Here is our question. At which biaxial strain in the (001) plane does the mean nearest-neighbour distance of BeInN (Cmce) reach 1.881 Å, within 0.001 Å? We answer it with r2SCAN calculations in the unnamed plane-wave code. Keep in mind that only a few settings are available. They are -1, -0.5, 0, +0.5 and +1 %.

Our starting point is 0 %. There the calculation gives 1.884 Å.

The current value is too high. Here the physics helps, since stretching a crystal usually moves its atoms apart. The next setting is therefore -0.5 %. It gives 1.881 Å.

This result is within the tolerance. No more runs are needed.